To find the biaxial strain in the (001) plane that gives PtIrSi2 (P2_1/m) a density of 12.540 g/cm³ within 0.020 g/cm³, I ran a series of PBE calculations with VASP 6.6.1. I could run the calculations only at the following settings: -1.5, -0.75, 0, +0.75 and +1.5 %.

The starting point was 0 %, where the value came out as 12.335 g/cm³. The last result was too low, and because stretching a crystal usually lowers its density, the following run used -0.75 %. It returned 12.443 g/cm³. A straight line through the last two runs reaches the target at about -1.42 %. The nearest available setting is -1.5 %, and it gave 12.550 g/cm³. This falls within the tolerance, and the search was complete.